**Finding the strain along [010] under uniaxial stress that gives VInSe4 (P2_1/c) a desired transverse strain**

For VInSe4 (P2_1/c), the strain along [010] under uniaxial stress is sought at which its transverse strain comes to -0.103 %, within 0.020 %, by means of MACE-MPA-0 calculations performed with MACE. Calculations are available only at -1, -0.5, +0.5 and +1 %, so the answer can be given only in terms of these settings.

Starting at -1 %, the first run returns 0.212 %.

The value obtained so far is too high, and since a crystal that is stretched in one direction usually shrinks across it, the next run was placed at +0.5 %, which gave -0.107 %. Since this agrees with the target of -0.103 % within the tolerance, no further runs are needed.